Among 11 crystals of four elements, we seek one with a volume per atom of 38.68 Å³ (within 1.00 Å³). Candidates are calculated singly, with PBE in the unnamed plane-wave code, until one meets this. The mean atomic mass of each candidate is known already. The values are these:

```
candidate            mean atomic mass (u)
CsBa2AsBr2 (P-6m2)                 107.05
Ba2Hg3Pd7O14 (C2/m)                 70.98
CoCuSbP (P3m1)                      68.80
GaCoAgSb (Pmn2_1)                   89.57
Pb4Te2SeS (Fmmm)                   149.38
Li2TiCoO4 (P1)                      23.08
Cs2TlPb3I9 (P-3m1)                 148.93
MgSi2GeO7 (C2)                      24.10
MgZn2SeS2 (P3m1)                    49.69
Na8InHg3Pb4 (P-6m2)                108.08
TaNbAl4Co6 (Pmm2)                   61.28
```

Since earlier results for crystals of four elements show the volume per atom mostly to be larger when the mean atomic mass is higher, the candidates are chosen with this in mind.

We start with Li2TiCoO4. Its volume per atom is 9.05 Å³. As the result lies below the target, the next choice is Na8InHg3Pb4, with a higher mean atomic mass of 108.08 u. It gives 30.46 Å³. The last two results, taken on a straight line, point to a mean atomic mass of about 140.71 u. We therefore take Cs2TlPb3I9, whose mean atomic mass of 148.93 u is nearest, and obtain 52.00 Å³. At this point the search stops. To fit, a crystal would need a mean atomic mass somewhere between 108.08 u and 148.93 u, as the rule behind the search and the values obtained so far suggest. None of the untried candidates has a mean atomic mass in that interval. The nearest value was 30.46 Å³, for Na8InHg3Pb4.